Selecting from crystals of space group R-3 by band gap

Which of 14 crystals of space group R-3 has a band gap of 3.148 eV within 0.100 eV? Band gap is calculated one candidate at a time with r2SCANh in the unnamed plane-wave code. Geometries come from a relaxation with PBE.

Each candidate with its mean atomic mass, known beforehand:

| candidate | mean atomic mass (u) |
|---|---|
| Li2TaSbO6 | 41.3 |
| MgTiO3 | 24.0 |
| ZnSnO3 | 46.4 |
| La2AlFeO6 | 45.7 |
| Li2TaAsO6 | 36.6 |
| Li2TaPO6 | 32.2 |
| Li2TaNbO6 | 38.4 |
| MgSiO3 | 20.1 |
| Li2TaVO6 | 34.2 |
| MgGeO3 | 29.0 |
| La2ScFeO6 | 47.5 |
| MgSnO3 | 38.2 |
| La2FeBiO6 | 63.9 |
| La2GaFeO6 | 49.9 |

Among crystals of space group R-3, those with a higher mean atomic mass have mostly had a smaller band gap in earlier results, which guides the search.

Li2TaAsO6 first. Its band gap comes out as 3.964 eV.

The value is above the target, so the next candidate has a higher mean atomic mass. This is Li2TaSbO6 (41.3 u), which gives 4.314 eV.

Against the rule of thumb, the result for Li2TaSbO6 moved away from the target. Mean atomic mass alone does not decide it. Search continues. We need a lower result, which points to a higher mean atomic mass. La2GaFeO6, with 49.9 u, gives 2.880 eV.

By a straight line through the last two results, the target lies near a mean atomic mass of 48.3 u. La2ScFeO6, at 47.5 u, comes nearest and gives 2.942 eV.

Below the target, so a lower mean atomic mass is tried next. La2AlFeO6, at 45.7 u, gives 3.150 eV.

This crystal is the one looked for, and the search ends here.